A search over share of Sr replaced by Ca for a target volume per atom of Sr2AsH (P4/mmm)

At which share of Sr replaced by Ca does Sr2AsH (P4/mmm) have a volume per atom of 22.01 Å³, within 0.20 Å³? We answer this question with PBEsol calculations in VASP. The calculations are possible at 0, 25, 50, 75 and 100 % and at no other setting.

The search starts at 0 %, where the result is 25.54 Å³. I start at one end of the range, and the result is too high. This leaves settings on one side only. With 25 %, the value becomes 24.53 Å³. The last change helps but falls short, so the next run goes further, to 50 %. It yields 23.52 Å³.

We keep the direction of the last step and go further, to 75 %, where we get 22.41 Å³. We are moving the right way but have not yet reached the target, so we continue to 100 % and obtain 21.30 Å³. The target of 22.01 Å³ lies between the results for 75 % and 100 %, two neighbouring settings, but neither result falls within the tolerance. The closest is 75 %, with 22.41 Å³. A straight line between the two results reaches the target at about 84 %.